Using SevenNet-l3i5 in SevenNet, we calculate the elastic constant C13 of candidates from a set of 12 crystals that contain cadmium, one at a time, until one lies within 3 GPa of 18 GPa. We start from the mean nearest-neighbour distance of each candidate, which earlier calculations provide. The table shows the values.

<table>
<tr><th>candidate</th><th>structure</th><th>mean nearest-neighbour distance (Å)</th></tr>
<tr><td>Cd4Te2SeS</td><td>P3m1</td><td>2.71</td></tr>
<tr><td>ScAlCdTe4</td><td>I-4</td><td>2.71</td></tr>
<tr><td>Cd5HgSe3S3</td><td>P3m1</td><td>2.61</td></tr>
<tr><td>CdPbTe2</td><td>P3m1</td><td>2.95</td></tr>
<tr><td>CaCdGeP2</td><td>P6_3mc</td><td>2.61</td></tr>
<tr><td>In2CdGeO6</td><td>R3</td><td>2.02</td></tr>
<tr><td>ZnCd2F6</td><td>P-3m1</td><td>2.25</td></tr>
<tr><td>Cd4TeSeS2</td><td>P3m1</td><td>2.62</td></tr>
<tr><td>In2CdSiO6</td><td>R-3</td><td>1.94</td></tr>
<tr><td>MgZn3Cd2O6</td><td>R3</td><td>2.03</td></tr>
<tr><td>ZnCdCuO3</td><td>P3m1</td><td>2.02</td></tr>
<tr><td>CdHg2PbSe4</td><td>P3m1</td><td>2.74</td></tr>
</table>

We can use a trend from earlier results here. For crystals that contain cadmium, those with a larger mean nearest-neighbour distance mostly have a lower elastic constant C13.

1. We start with Cd5HgSe3S3, which gives 35 GPa.
2. To bring the result down, we choose CdHg2PbSe4, whose mean nearest-neighbour distance of 2.74 Å is larger. Its result is 29 GPa.
3. We are above the target. The next crystal, CdPbTe2, has a larger mean nearest-neighbour distance (2.95 Å) and gives 20 GPa.

That matches the target within the tolerance, and the search ends with this crystal.